The share of S replaced by Se at which the formation energy of VWS4 (single layer) reaches −0.8026 eV/atom, within 0.0100 eV/atom, is determined from PET-OMat-S calculations performed with UPET. Calculations were restricted to 0, 25, 50, 75 and 100 %.

The search is started at 100 %, where −0.6370 eV/atom is obtained. The value from the first run at an extreme setting was found to be too high, which left settings on one side only. 75 % was taken next and gave −0.6935 eV/atom. The target is estimated at roughly 27 % by a straight line through the last two points. The calculation is performed at the nearest available setting, 25 %, giving −0.8077 eV/atom. This result is within the tolerance, so the search was concluded.

The runs are summarized below in chronological order.

\begin{tabular}{lr}
\hline
share replaced (\%) & formation energy (eV/atom) \\
\hline
100 & -0.6370 \\
75 & -0.6935 \\
25 & -0.8077 \\
\hline
\end{tabular}